You wanted to know which of the 12 crystals of two elements has a maximum zone-centre phonon frequency without LO shift of 150.96 cm⁻¹, within 20.00 cm⁻¹. Since the maximum zone-centre phonon frequency without LO shift has to be calculated for one candidate at a time, I ran them one after another with revPBE+D3 in SIESTA 5.4.2.

For each candidate, the volume per atom is known from earlier calculations. Here they are:

```
candidate    structure  volume per atom (Å³)
BN            wurtzite                  5.93
HgTe          wurtzite                 35.16
CdS        zinc blende                 24.61
ZnS           wurtzite                 19.66
LaCl3           P6_3/m                 26.50
LaBr3           P6_3/m                 31.05
HgSe          wurtzite                 29.31
Cu2O             Pn-3m                 13.29
HgS           wurtzite                 25.60
ZnSe          wurtzite                 23.14
ZnO           wurtzite                 12.38
LaI3            P6_3/m                 39.29
```

In earlier results for crystals of two elements, the ones with a larger volume per atom mostly have a lower maximum zone-centre phonon frequency without LO shift, so I picked candidates with that in mind. The search began with ZnSe, at 225.99 cm⁻¹. Since the result was above the target, I moved to HgS, with a larger volume per atom of 25.60 Å³, and got 291.41 cm⁻¹. The rule of thumb failed for HgS, whose result lay further from the target, so the volume per atom alone does not settle it. The search continued from that point. Being too high, the result pointed to a crystal with a larger volume per atom. That was LaBr3, at 31.05 Å³, with a result of 164.66 cm⁻¹. That makes this crystal the one being looked for, and the search stops here.